### A crystal with a target formation energy among crystals of space group Cm

The question is which of 12 crystals of space group Cm has a formation energy within 0.050 eV/atom of -1.224 eV/atom. Calculations with PBEsol in VASP 6.6.1 are made for one candidate after another.

Earlier calculations provide the mean nearest-neighbour distance of the candidates. The following table summarises them.

```
candidate     mean nearest-neighbour distance (Å)
SiSnPb8                                     2.851
Zr2HfSiO8                                   1.917
Al5InAs3P3                                  2.409
YAl4Ga3N8                                   1.920
Al5AsP4                                     2.375
Zn5CdTe6                                    2.639
Al3SbPN                                     2.116
ZnCdO2                                      2.025
Ga2In4As3N3                                 2.216
Si5Ge2Sn3                                   2.449
AlGa2In3Sb6                                 2.707
Ag2HgSiTe3Se                                2.527
```

For crystals of space group Cm, earlier results link mean nearest-neighbour distance and formation energy. Those with a larger mean nearest-neighbour distance mostly have a higher formation energy. This relation guides the choice.

The first calculation is for Al3SbPN. It yields a formation energy of -0.486 eV/atom. Since the result lies above the target, a crystal with a smaller mean nearest-neighbour distance is taken next: Zr2HfSiO8, at 1.917 Å, which gives -3.269 eV/atom. A straight line through the last two results puts the target at a mean nearest-neighbour distance of about 2.063 Å. Of the crystals left, ZnCdO2 comes nearest (2.025 Å) and gives -1.223 eV/atom. With this result, the target of -1.224 eV/atom is met within the tolerance. The crystal sought has thus been found.